Choice of strain along [111] under uniaxial stress for a target transverse strain in Mn2CdHg (Heusler)

We look for the strain along [111] under uniaxial stress at which Mn2CdHg (Heusler) has a transverse strain of 0.20 %, within 0.04 %. The runs use PBE in VASP. Runs can be carried out at -2.4, -1.2, +1.2 and +2.4 % and at no other setting.

Starting at -2.4 % gives 0.40 %. With the value too high, the next setting is chosen on the side indicated by physics: a crystal that is stretched in one direction usually shrinks across it. This gives +1.2 %, with the result -0.20 %. From the last two runs, a straight line puts the target near -1.2 %. Taking the closest setting, -1.2 %, gives 0.20 %. The tolerance is met, so no further run is needed.